## A screen of crystals of space group R3c for a target band gap

Among 8 crystals of space group R3c, one with a band gap of 3.06 eV is sought. The tolerance is 0.20 eV. Calculations run one by one with VASP and SCAN. The crystal structures had been relaxed beforehand with PBE.

The following table lists each candidate with its mean atomic mass.

| candidate | mean atomic mass (u) |
|---|---|
| TiIrO3 | 57.62 |
| YScO3 | 36.37 |
| VIrO3 | 58.23 |
| MgSiO3 | 20.08 |
| RuBiO3 | 71.61 |
| GaInS3 | 56.14 |
| CdTiO3 | 41.65 |
| BiFeO3 | 62.56 |

Among crystals of space group R3c, a higher mean atomic mass mostly goes with a smaller band gap. This rule comes from earlier results. It is used to pick the next candidate. Candidate one is GaInS3. The calculated value is 0.54 eV. This is below the target. The next candidate should have a lower mean atomic mass. The choice is YScO3 (36.37 u), which gives 5.10 eV. The last two results, joined by a straight line, suggest a mean atomic mass of about 45.21 u. Among those left, CdTiO3 (41.65 u) is closest, and it gives 3.00 eV. This result meets the target of 3.06 eV. The search ends with this crystal.